# Screening of gallium-doped crystals for a target substitution energy

From 10 gallium-doped crystals, a crystal with a substitution energy of -0.220 eV, within 0.030 eV, was sought. Each candidate was calculated individually with PET-OMAD-S in UPET. The table below gives the change in volume per atom for each candidate, as obtained in previous calculations.

| candidate | crystal structure | defect | change in volume (%) |
|---|---|---|---|
| WGe2 | I4/mmm | Ga-doped, cell of 27 atoms | -0.03 |
| ScNi2Sb | Heusler | Ga-doped, cell of 32 atoms | -1.21 |
| Ge3SnC4 | Pm | Ga-doped, cell of 32 atoms | 0.15 |
| Si3Sn | P2_1/m | Ga-doped, cell of 32 atoms | -1.71 |
| TiSiGe | Fdd2 | Ga-doped, cell of 36 atoms | 0.56 |
| LiZnSb | P6_3mc | Ga-doped, cell of 24 atoms | 0.85 |
| AlCuPt2 | P4/mmm | Ga-doped, cell of 32 atoms | 0.16 |
| Si4Ge3Sn | R3m | Ga-doped, cell of 32 atoms | -1.56 |
| Ti2SiGe | P2/m | Ga-doped, +1.5% biaxial strain in the (001) plane, cell of 24 atoms | -0.18 |
| Si3Ge2 | R-3m | Ga-doped, cell of 30 atoms | 0.45 |

The choice was guided by earlier results for gallium-doped crystals, in which a larger change in volume per atom mostly went with a higher substitution energy.

The first candidate was Ga-doped WGe2, for which the substitution energy came out as -0.058 eV.

The result was too high, so a crystal with a smaller change in volume per atom was chosen next: Ga-doped Ti2SiGe, with a change in volume per atom of -0.18 %. It gave 0.008 eV.

The result for Ga-doped Ti2SiGe moved away from the target, against the rule of thumb, so the change in volume per atom did not determine the outcome by itself. The search continued. The next candidate, Ga-doped ScNi2Sb, was chosen for its smaller change in volume per atom of -1.21 %, because the previous value was too high. It gave -0.219 eV.

This value agreed with the target of -0.220 eV within the tolerance, and the crystal was taken as the one sought.